### Finding a crystal with a given Young's modulus among crystals that contain oxygen

Our task is to find a crystal. It should have a Young's modulus of 68.73 GPa, within 5.00 GPa. The candidates are 9 crystals that contain oxygen, and we calculate them one by one with MACE-MPA-0 in MACE 0.3.16.

Before we start, let us look at what is known. Earlier calculations provide the volume per atom of each candidate. The table lists them.

\begin{tabular}{lr}
\hline
candidate & volume per atom (Å³) \\
\hline
Zn3TeO2 (Imm2) & 16.38 \\
CaZnO2 (Cm) & 14.55 \\
HgGeO3 (R-3c) & 11.36 \\
BaSnSO6 (F-43m) & 12.89 \\
Mg6Si2SO (C2/m) & 18.72 \\
Be2AlGa3O8 (Pm) & 11.37 \\
Li4MgCdO4 (C2/m) & 11.42 \\
SiGeS2O2 (Cmmm) & 13.52 \\
In2CdGeO6 (P-6m2) & 13.82 \\
\hline
\end{tabular}

The volume per atom is a good guide here. For crystals that contain oxygen, earlier results show that a larger volume per atom mostly means a lower Young's modulus. We choose candidates with this in mind.

The search starts at HgGeO3. There the Young's modulus is 200.51 GPa. The value lies above the target. The next candidate should have a larger volume per atom. Zn3TeO2 has 16.38 Å³, and it gives 66.21 GPa. This crystal is the one we wanted. The search ends after two runs.